**Finding a crystal with the wanted bulk modulus among crystals that contain copper**

Which of 12 crystals that contain copper has a bulk modulus of 170.0 GPa, within 5.0 GPa? We calculate the bulk modulus one candidate at a time with PET-OMat-S in UPET 0.3.1.

We already have the volume per atom for all candidates from earlier calculations. Here they are:

```
candidate            volume per atom (Å³)
Ni4CuAgSn2 (P4/mmm)                 14.02
NiCuRu2 (Pmmm)                      12.65
CoNi2Cu (P-6m2)                     11.03
Cu6RhIr (P-6m2)                     12.57
Sc2CuAg (Heusler)                   18.82
CuPtGe2 (Pnnm)                      16.76
KNbCuN2 (P-4m2)                     17.52
HfTiCu2Ge2 (I4mm)                   15.52
CuSn2 (fluorite)                    22.87
Cu2NCl (P3m1)                       14.85
Co2Cu3 (Immm)                       11.47
In3Ni6CuAg2 (P-6m2)                 16.22
```

Past results for crystals that contain copper point the way: a larger volume per atom has mostly come with a lower bulk modulus, and the choice follows from that. The search begins with CuPtGe2. Its bulk modulus is 124.6 GPa. That is too low, so a crystal with a smaller volume per atom is next: Ni4CuAgSn2, whose volume per atom is 14.02 Å³. It gives 141.1 GPa. Too low a value calls for a smaller volume per atom. The candidate Cu6RhIr, with 12.57 Å³, is calculated next and gives 170.2 GPa. So this is the one, and no further candidates need checking.